### Memo: which of the crystals of space group P4/mmm meets the wanted formation energy

I want to find which of the 11 crystals of space group P4/mmm reaches a formation energy of -1.162 eV/atom, within 0.100 eV/atom. To answer this I calculate one candidate at a time with r2SCAN in VASP 6.6.1.

The table below lists the mean nearest-neighbour distance of each candidate from earlier calculations.

```json
[
  {"candidate": "HfNbV2N4", "mean nearest-neighbour distance (Å)": 2.16},
  {"candidate": "Sr2NbPbO6", "mean nearest-neighbour distance (Å)": 2.20},
  {"candidate": "RbHf2GaO6", "mean nearest-neighbour distance (Å)": 2.06},
  {"candidate": "SrSc2HfO6", "mean nearest-neighbour distance (Å)": 2.13},
  {"candidate": "TiAl", "mean nearest-neighbour distance (Å)": 2.81},
  {"candidate": "Y3InPN3", "mean nearest-neighbour distance (Å)": 2.46},
  {"candidate": "Ag2ClF", "mean nearest-neighbour distance (Å)": 2.54},
  {"candidate": "Zr3Pd5", "mean nearest-neighbour distance (Å)": 2.80},
  {"candidate": "Mn4Ga5Ni", "mean nearest-neighbour distance (Å)": 2.61},
  {"candidate": "SrHf2PbO6", "mean nearest-neighbour distance (Å)": 2.22},
  {"candidate": "CaGe2Sn", "mean nearest-neighbour distance (Å)": 3.13}
]
```

For crystals of space group P4/mmm, earlier results link a larger mean nearest-neighbour distance to a higher formation energy in most cases. That guided which candidate I took.

The first calculation, for RbHf2GaO6, gives a formation energy of -2.928 eV/atom. That is too low, so the next candidate should have a larger mean nearest-neighbour distance. I chose Ag2ClF, whose mean nearest-neighbour distance is 2.54 Å. It gives -0.852 eV/atom. A linear estimate from the last two results points to a mean nearest-neighbour distance near 2.47 Å. The closest remaining crystal is Y3InPN3, at 2.46 Å, which gives -1.186 eV/atom. This crystal meets the criterion, so I stopped after three runs.